The share of Se replaced by S is varied until the calculated mean nearest-neighbour distance of SrSe (rock salt) comes within 0.01 Å of 3.07 Å. All runs use LAK in VASP. Calculations can be carried out only at the following settings: 0, 25, 50, 75 and 100 %.

Starting at 50 %, the calculation gives 3.10 Å. The value lies above the target. To establish the direction, a second run is made at 25 %, with the result 3.13 Å. A linear estimate from the last two runs places the target near 75 %. The closest available setting is 75 %, which gives 3.07 Å. This result lies within the tolerance, and the search ended.

The table below lists each run in the sequence in which it was performed.

| share replaced (%) | mean nearest-neighbour distance (Å) |
|---|---|
| 50 | 3.10 |
| 25 | 3.13 |
| 75 | 3.07 |